For MgF2 (rutile), the Young's modulus depends on the share of F replaced by H. Runs with PBEsol in VASP find the share of F replaced by H that gives 91 GPa, within 2 GPa. Calculations can be done at 0, 37.5, 62.5, 75 and 100 % and at no other setting.

Run 1 is at 0 %. It gives 133 GPa. The value from the first run is too high. That run used an extreme setting, so only one direction is left. We take 62.5 % next. The result is 96 GPa. Drawing a straight line through the last two results points to about 71 %. The next run is at 75 %, the nearest possible. It gives 90 GPa. This is within the tolerance. The search ends.

All runs described above are given below, in order.

```
share replaced (%)  Young's modulus (GPa)
0                                     133
62.5                                   96
75                                     90
```